## Screening of crystals that contain gallium for a given elastic constant C33

We screen 10 crystals that contain gallium for an elastic constant C33 of 295.33 GPa, with a tolerance of 10.00 GPa. Each calculation uses PBEsol in Quantum ESPRESSO and treats a single candidate.

Previous calculations provide the volume per atom for all candidates. The table below collects them.

| candidate | structure | volume per atom (Å³) |
|---|---|---|
| GaAsO3 | R3m | 12.42 |
| ScGaN2 | R3m | 12.80 |
| YGaN2 | R-3m | 11.81 |
| GaAlN2 | R3m | 10.95 |
| YAl2GaN4 | P-42m | 12.39 |
| Y2ScGaN4 | R-3m | 12.26 |
| YAlGa2N4 | P-42m | 12.63 |
| Ga3As2P | P3m1 | 21.82 |
| AlGa2N3 | P-3m1 | 9.04 |
| Al2GaN3 | I-4m2 | 10.79 |

Previous results on crystals that contain gallium indicate that the elastic constant C33 is mostly lower where the volume per atom is larger. The search relies on this trend.

1. YGaN2 is calculated first. The result is 345.54 GPa.
2. This exceeds the target. The next candidate has a larger volume per atom. We choose ScGaN2, with 12.80 Å³, which yields 294.97 GPa.

It matches 295.33 GPa within the tolerance. The search ends after two runs.